One by one, 10 crystals that contain sulfur can be calculated with PBEsol in VASP. The question is which of them has a Grüneisen parameter of 1.2, within 0.1. The following table lists the shear modulus of the candidates, known from earlier calculations.

| candidate | structure | shear modulus (GPa) |
|---|---|---|
| MgGeS3 | R-3 | 33.7 |
| CdZnS2 | R3m | 23.8 |
| SrS | rock salt | 34.6 |
| SrCa3S4 | Pm-3m | 39.4 |
| K5Na3S4 | P-43m | 8.0 |
| CuS2 | Pa-3 | 40.6 |
| MgZn2TeS2 | P3m1 | 24.1 |
| TiS | NiAs type | 104.5 |
| Li8Te3S | Pm-3m | 21.8 |
| Y2PS | P4/mmm | 65.6 |

The search is guided by earlier results for crystals that contain sulfur, in which a higher shear modulus usually came with a larger Grüneisen parameter.

1. The first candidate is MgZn2TeS2, with a Grüneisen parameter of 0.7.
2. The result is too low. Aiming higher, we pick a candidate with a higher shear modulus, namely Y2PS with 65.6 GPa, and obtain 1.6.
3. The last two results, taken along a straight line, suggest a shear modulus of about 47.2 GPa. Among the remaining candidates, CuS2 with 40.6 GPa lies closest. Its result is 1.6.
4. Since the result is too high, the search turns to MgGeS3, whose shear modulus is lower at 33.7 GPa. Its result is 1.3.

This is the crystal the search was looking for, found after four runs.